# Search over strain along [100] under uniaxial stress for a chosen density of CuBiS2 (Pnma)

For CuBiS2 (Pnma), the strain along [100] under uniaxial stress giving a density of 6.16 g/cm³, to within 0.01 g/cm³, was sought through a series of calculations with PBE in VASP. Only the settings -3, -1.5, 0, +1.5 and +3 % were open to calculation.

At 0 %, the starting point, the result was 6.20 g/cm³. The value so far was too high. Since stretching a crystal usually lowers its density, the next run used +1.5 %, which gave 6.16 g/cm³. The target of 6.16 g/cm³ was thereby met within the tolerance, and the search ended after two runs.